A crystal with a set band gap among crystals of space group I-42d that contain nitrogen

Goal: find among 12 crystals of space group I-42d that contain nitrogen one with a band gap of 0.52 eV within 0.10 eV. Candidates are calculated one after another using LDA in CP2K 2026.2. Already available for all candidates: the mean atomic mass.

```
candidate	mean atomic mass (u)
MgGeN2	31.2
CdCN2	38.1
InAlN2	42.5
SiGeN2	32.2
MgSiN2	20.1
MgCN2	16.1
Si2GeN4	26.4
ZnCN2	26.4
AgPN2	41.7
Ge2SiN4	32.8
GaInN2	53.1
GeSn2N4	52.3
```

For crystals of space group I-42d that contain nitrogen, earlier results link mean atomic mass and band gap. A higher mean atomic mass mostly means a smaller band gap. The next candidate is chosen on that basis.

CdCN2 is calculated first. It gives 2.53 eV. That is too high. Next comes a crystal with a higher mean atomic mass: GaInN2, at 53.1 u. It gives 0.52 eV. This is the crystal the search was for. The search ends.